To find the shear strain between [1-100] and [11-20] that brings the mean nearest-neighbour distance of HfSnS4 (P3m1) to 2.562 Å within 0.001 Å, runs with rev-vdW-DF2 in VASP 6.6.1 are made at several settings. Runs could be performed at 0, +0.75, +1.5 and +2.25 % and at no other settings.

To begin with, a run at 0 % gives 2.566 Å. With the first run placed at the extreme end of the range and its result too high, the search could only move in one direction. +0.75 % was therefore tried next, giving 2.562 Å. The result falls within the tolerance, which concluded the search.